This search looks among 11 crystals that contain aluminium for an elastic constant C11 of 118.90 GPa within 8.00 GPa. Candidates are taken one by one, and each is calculated with MACE-MPA-0 in MACE. Earlier calculations provide the volume per atom of all candidates, listed here.

```
candidate        structure  volume per atom (Å³)
Al2Ga3InAs3N3         P31m                 17.12
Sc2AlGa3P5N           P31m                 20.63
NbAl5Co4            P4/mmm                 12.56
AlGa5BiAs5            P3m1                 25.04
GaAlN2                P3m1                 11.20
AlGa4InN6             P3m1                 12.17
AlFe2Mo            Heusler                 12.58
Al2CuRh            Heusler                 13.30
AlCoCu2               P4mm                 11.93
AlSb           zinc blende                 29.91
LiCr4AlS8            F-43m                 18.12
```

Among crystals that contain aluminium, a larger volume per atom has mostly gone with a lower elastic constant C11 in earlier results. This guides which candidate to try next. Starting with AlSb, we obtain 76.26 GPa. Since the result is below the target, the next candidate should have a smaller volume per atom. We choose AlGa5BiAs5 (25.04 Å³), which gives 92.29 GPa. From a straight line through the two most recent results, the target corresponds to a volume per atom of about 16.96 Å³. The closest remaining crystal is Al2Ga3InAs3N3 (17.12 Å³), with a result of 118.76 GPa. After three runs, Al2Ga3InAs3N3 gives 118.76 GPa, which meets the target of 118.90 GPa.